The question is which of 11 crystals that contain rubidium reaches a mean nearest-neighbour distance of 2.10 Å, to within 0.04 Å. Each candidate is calculated in turn using PET-MAD-S 1.6 in UPET. The following table gives the known mean atomic mass of each candidate.

| candidate | structure | mean atomic mass (u) |
|---|---|---|
| RbK2BiCl6 | Fm-3m | 58.53 |
| Rb3Ca2Cl7 | I4/mmm | 48.73 |
| Cs3RbI4 | Im-3m | 123.97 |
| RbNb2O5 | Cmmm | 43.91 |
| RbLiS | P4/nmm | 41.49 |
| Rb2InAgBrCl5 | I4mm | 65.08 |
| Rb2NiTe2 | Immm | 96.97 |
| CsRbNaScF6 | P4/nmm | 40.03 |
| RbCu3S2 | C2/m | 56.70 |
| Rb4PCl | P-6m2 | 68.05 |
| Rb2CdPbF6 | P4/mmm | 60.45 |

The next candidate was chosen using a trend from earlier results for crystals that contain rubidium: a higher mean atomic mass mostly goes with a larger mean nearest-neighbour distance.

For the first candidate, Rb2CdPbF6, the result is 2.43 Å. The value lies above the target. The next candidate, RbNb2O5, has a lower mean atomic mass of 43.91 u and gives 2.11 Å. The search stopped here, since this crystal gives the required value within the tolerance.